# A prescribed volume per atom for TaC (rock salt) and the strain along [001] under uniaxial stress required to reach it

The following question is considered: at which strain along [001] under uniaxial stress is a volume per atom of 11.323 Å³ obtained for TaC (rock salt), within 0.010 Å³? It is answered by calculations with MACE-MPA-0 in MACE. The settings open to calculation are restricted to 0, +1.2, +2.4 and +3.6 %.

At 0 %, the first run yields 11.163 Å³. Because the current result is too low and stretching a crystal usually gives it more volume, the search proceeds to +1.2 %. The value found there is 11.240 Å³. A linear estimate from the last two runs places the target at about +2.5 %. The run is therefore made at +2.4 %, the nearest available setting, and yields 11.320 Å³. The tolerance is thereby met, and no further runs are needed.

The runs described above are listed in the table below in the order in which they were carried out.

| strain (%) | volume per atom (Å³) |
|---|---|
| 0 | 11.163 |
| 1.2 | 11.240 |
| 2.4 | 11.320 |